## Search over biaxial strain in the (0001) plane for a chosen volume per atom of Zn2AlGa3O8 (R-3m)

For Zn2AlGa3O8 (R-3m), the biaxial strain in the (0001) plane giving a volume per atom of 10.260 Å³, to within 0.020 Å³, was sought through a series of calculations with PET-OMat-S+D3(BJ) in UPET. Calculations could be carried out only at -0.75, 0, +0.75 and +1.5 %.

The run at +1.5 % came first and gave 10.572 Å³.

The value so far was too high. Since stretching a crystal usually gives it more volume, the next run used +0.75 %, which gave 10.462 Å³.

From the last two runs, a linear estimate placed the target at roughly -0.63 %. The nearest setting available was -0.75 %, which gave 10.253 Å³.

With this value inside the tolerance, the search was complete after three runs.